Setting pressure so that Cd3SnTe2S2 (P4/mmm) has the wanted lattice parameter a

Target: a lattice parameter a of 4.127 Å for Cd3SnTe2S2 (P4/mmm), with a tolerance of 0.002 Å. The setting to vary is the pressure, and the calculations use PET-OMat-S in UPET. We can only run the calculations at 0, 0.5, 1 and 2 GPa.

At 0 GPa, the first result is 4.171 Å. So far the result is too high. We know that pressure usually shortens the lattice parameters, so the next run uses 1 GPa. It gives 4.148 Å. From the last two runs, a linear estimate points to 1.91 GPa. Rounding to the nearest available setting, we run at 2 GPa and obtain 4.126 Å. This meets the target of 4.127 Å within the tolerance. The search is complete.

Below is the full list of runs, kept in the order in which they were done.

```
pressure (GPa),a (Å)
0,4.171
1,4.148
2,4.126
```